### Matching a required Debye temperature among crystals of space group C2/m

Which of 12 crystals of space group C2/m has a Debye temperature of 488.97 K, within 10.00 K? The Debye temperature is calculated with PET-OMat-S in UPET, one candidate at a time. The volume per atom of each candidate is known from earlier calculations and is listed below.

```
candidate      volume per atom (Å³)
Fe5SnN6                         9.2
ZnNiPt2                        14.1
Cs3La2LuS6                     31.4
In2NiPd                        19.3
Zr3Hf2N5                       12.0
Si4Sn                          23.0
Ni3RuSi8                       13.8
Sc4In3N7                       12.2
Sr2CaMgCu4As4                  20.6
HfNb3O8                        12.5
Sc4Ga3N7                       10.9
TaNb4N5                        11.1
```

For crystals of space group C2/m, earlier results link a larger volume per atom to a lower Debye temperature in most cases. The choice of the next candidate follows this trend.

The calculation for Cs3La2LuS6 comes first and yields 226.69 K. The value is too low. With a smaller volume per atom of 19.3 Å³, In2NiPd is next and gives 278.56 K. The result is too low. A crystal with a smaller volume per atom follows, Fe5SnN6 at 9.2 Å³, and gives 490.43 K. This crystal meets the target of 488.97 K within the tolerance and is the one that was looked for.